Finding the biaxial strain in the (0001) plane at which BaZnO2 (P3_121) reaches a given density

The question is at which biaxial strain in the (0001) plane the density of BaZnO2 (P3_121) reaches 5.47 g/cm³, within 0.01 g/cm³. I answered it with PBE calculations in VASP 6.6.1. The available settings for runs are -0.75, 0, +0.75 and +1.5 %, and no others.

The first setting is 0 %. The result is 5.55 g/cm³. The value so far is too high. Since stretching a crystal usually lowers its density, the next run was +1.5 %, which gave 5.47 g/cm³. This lies within the tolerance of the target, which ends the search.